**The pressure at which ZrHf2TiO8 (R3m) reaches a given effective electron mass**

The target is an effective electron mass of 2.562 mₑ for ZrHf2TiO8 (R3m), within 0.010 mₑ. The setting to vary is the pressure. Each run uses r2SCAN in the unnamed code. The choice of setting is limited to 0, 2, 4, 6 and 8 GPa.

At 0 GPa, the first run gives 2.775 mₑ. The first value was too high, and it came from an end setting. Only one direction is open. The next run uses 2 GPa and gives 2.728 mₑ. A linear estimate from the last two runs gives about 9.1 GPa. The closest setting we can use is 8 GPa. The result is 2.560 mₑ. The value lies within the tolerance, so we stop.